One candidate at a time, the elastic constant C11 of 14 crystals of three elements is calculated with PBEsol in VASP until one comes to 279 GPa, within 10 GPa.

From earlier calculations, the mean nearest-neighbour distance values are as follows.

| candidate | structure | mean nearest-neighbour distance (Å) |
|---|---|---|
| CoRu2Sn | Heusler | 2.65 |
| Li2MgTl | Heusler | 2.89 |
| SrMoO3 | cubic perovskite | 2.14 |
| KLaS2 | R-3m | 2.97 |
| Al4CuW | I4/mmm | 2.58 |
| Al2SbAs | R3m | 2.52 |
| LaYSi | I4/mmm | 3.06 |
| TlCu2Se2 | I4/mmm | 2.62 |
| Al2RhMo | P4/mmm | 2.64 |
| Hf2NbC3 | I4/mmm | 2.25 |
| BaSb2O6 | P-31m | 2.08 |
| MgCd2S3 | P3m1 | 2.48 |
| Al2GaP3 | P3m1 | 2.36 |
| VCo2Sn | Heusler | 2.57 |

In earlier results for crystals of three elements, the elastic constant C11 is mostly lower when the mean nearest-neighbour distance is larger. This is used to choose the next candidate. Starting with LaYSi gives an elastic constant C11 of 93 GPa. Since the value is below the target, a candidate with a smaller mean nearest-neighbour distance follows: Al2RhMo, at 2.64 Å. Result: 348 GPa. Linear estimate: mean nearest-neighbour distance about 2.75 Å. Nearest remaining candidate: CoRu2Sn, at 2.65 Å. Result: 280 GPa. The target value 279 GPa is met by this crystal, and the search stops.